# Crystals of space group C2/c screened for a target band gap

From a set of 12 crystals of space group C2/c, a crystal with a band gap of 4.26 eV (tolerance 0.20 eV) is sought. The calculations are carried out with r2SCAN in VASP 6.6.1, for one candidate at a time.

The table below shows the formation energy of each candidate, as obtained in earlier calculations.

```
candidate,formation energy (eV/atom)
K2P4S7,-0.522
InCuW2O8,-2.012
LaNbO4,-3.491
ZrTi2N3,-1.926
GaCuW2O8,-2.038
HfSnS4,-0.995
YSc2In2N5,-1.239
Hf2N2O,-2.519
LaYSi2O7,-3.500
InCuO,-0.541
Ca2InPd2,-0.768
ZrTa2C3,-0.866
```

Previous results for crystals of space group C2/c suggest that the band gap is mostly smaller when the formation energy is higher, and the candidates are chosen accordingly.

For the first candidate, LaYSi2O7, the calculation yields 5.19 eV. Too high, so Hf2N2O is tried next, with a higher formation energy of -2.519 eV/atom. Its result is 2.52 eV. A linear estimate from the two most recent results places the target near a formation energy of -3.158 eV/atom. The closest remaining candidate is LaNbO4 (-3.491 eV/atom), which yields 4.26 eV. This crystal therefore meets the target of 4.26 eV within the tolerance and is the one sought.